## Biaxial strain in the (111) plane needed for a given electronic permittivity of AlP (zinc blende)

For AlP (zinc blende), the biaxial strain in the (111) plane is adjusted until the electronic permittivity comes to 8.49, within 0.01. The electronic permittivity is calculated with PBEsol in Quantum ESPRESSO 7.5. Runs are available only at 0, +1, +2 and +3 %.

At 0 %, the first run gives 8.34. The starting setting was the most extreme one available. Its value fell short of the target. Settings on the far side do not exist, so the search moved the other way. With +2 %, the value is 8.42. A linear estimate from the last two runs puts the target near +3.8 %. The closest setting is +3 %, which gives 8.49. This is within the tolerance of the target, so the search stops.

The runs are summarized in the table below. They appear in the order in which they were carried out.

| strain (%) | electronic relative permittivity |
|---|---|
| 0 | 8.34 |
| 2 | 8.42 |
| 3 | 8.49 |